Setting the minimum optical phonon frequency of TiSi (Pnma) through the strain along [001] under uniaxial stress

We search for the strain along [001] under uniaxial stress that brings the minimum optical phonon frequency of TiSi (Pnma) to 170.66 cm⁻¹ ± 0.50 cm⁻¹. All runs use r2SCAN in the unnamed plane-wave code. Only the settings 0, +1, +2 and +3 % can be used.

The search begins at 0 %, which gives 173.86 cm⁻¹. The first run was at an end of the available range, and the result came out too high. This leaves settings on one side only. The next choice is +1 %, which gives 170.78 cm⁻¹. This value is within the tolerance of the target. The search took two runs in total.